# Finding a crystal with a given minimum direct gap among crystals of space group P-43m

Among 8 crystals of space group P-43m, I searched for one whose minimum direct gap is 2.30 eV to within 0.09 eV. Each candidate was calculated separately with MS2 in GPAW. The crystal structures were relaxed beforehand with PBEsol.

Below, each candidate is shown with its mean atomic mass, known in advance.

| candidate | mean atomic mass (u) |
|---|---|
| NbCu3S4 | 51.47 |
| CaZn3O4 | 37.53 |
| SiSn3C4 | 54.03 |
| Ga3AlN4 | 36.52 |
| NbCu3Te4 | 99.24 |
| Li3TaS4 | 41.25 |
| Na3TaS4 | 47.27 |
| NbCu3Se4 | 74.93 |

Earlier results for crystals of space group P-43m link the two properties: a higher mean atomic mass mostly means a smaller minimum direct gap. I pick the candidate accordingly. I started with SiSn3C4 and obtained 1.83 eV. The result is below the target. Next came Li3TaS4, with a lower mean atomic mass of 41.25 u, which gave 3.78 eV. From a straight line through the last two results, the target lies at a mean atomic mass of about 50.95 u. The run for NbCu3S4, the nearest remaining candidate at 51.47 u, gave 2.25 eV. This crystal is the one I was looking for.